# Finding the biaxial strain in the (001) plane that gives K2CuSb (Cmcm) a set density

The task is to set the biaxial strain in the (001) plane so that the density of K2CuSb (Cmcm) is 3.439 g/cm³, give or take 0.007 g/cm³. We use r2SCAN calculations in VASP 6.6.1. Only the following settings are possible for the runs: -2, -1, 0, +1 and +2 %.

The first result, at 0 %, is 3.367 g/cm³. The result was too low, so the setting had to change. From physics, stretching a crystal usually lowers its density. This points to −2 %, which gave 3.438 g/cm³. So the target of 3.439 g/cm³ is met within the tolerance. It took two runs.